Finding the biaxial strain in the (0001) plane that gives ZrSiC2 (P3m1) a chosen density

For ZrSiC2 (P3m1), what biaxial strain in the (0001) plane gives a density of 4.644 g/cm³ within 0.010 g/cm³? Calculations with PBEsol, done in VASP 6.6.1, will tell us. Only a fixed set of settings is available for the runs, namely -2, -1, 0, +1 and +2 %.

We begin at 0 % and obtain 4.520 g/cm³. The result so far is too low. Since stretching a crystal usually lowers its density, the next setting should lie on the side that corrects this, so we ran -1 %, which gave 4.583 g/cm³. A linear estimate from the last two runs puts the target at roughly -2.0 %. The nearest setting available is -2 %, and the run there yields 4.649 g/cm³. This result meets the target within the tolerance, so we stopped the search at this point.